## ZrMo2N3 (Cmc2_1): choosing the share of Mo replaced by W to reach a given lattice parameter c

Calculations with VASP at the PBEsol level were used to find the share of Mo replaced by W for which the lattice parameter c of ZrMo2N3 (Cmc2_1) lies within 0.004 Å of 5.736 Å. Only a fixed set of settings could be run, namely 0, 25, 50, 75 and 100 %.

A first run at 50 % resulted in 5.787 Å. The result lay above the target, and with only one run the direction was unclear. A run at 0 % gave 5.738 Å. This falls within the tolerance, and the search was complete.